**Which of the crystals of space group Cc has the wanted band gap?**

Using r2SCAN+rVV10 in VASP, I calculate the band gap of one candidate at a time until one of 13 crystals of space group Cc reaches 1.4 eV, within 0.1 eV. Before these calculations, I relaxed the crystal structures with PBE.

As a guide, here is the known mean atomic mass of each candidate.

| candidate | mean atomic mass (u) |
|---|---|
| SnCO4 | 32.5 |
| AlGaSe3 | 66.7 |
| ScAlO3 | 24.0 |
| AlInO3 | 38.0 |
| GeSnO4 | 42.6 |
| YMg2VO6 | 28.4 |
| AgHgAsS3 | 79.9 |
| AlGaS3 | 38.6 |
| NaHgAsS3 | 65.8 |
| AlGaO3 | 28.9 |
| YMg2PO6 | 26.4 |
| SiGeN2O | 28.9 |
| YAlO3 | 32.8 |

Earlier results on crystals of space group Cc link a higher mean atomic mass to a smaller band gap in most cases, and I rely on that when picking candidates. I start with AlGaSe3, whose band gap comes out as 1.7 eV. The result lies above the target. Next I take AgHgAsS3, with a higher mean atomic mass of 79.9 u, and obtain 1.4 eV. This is the crystal I was looking for, so the search ends here.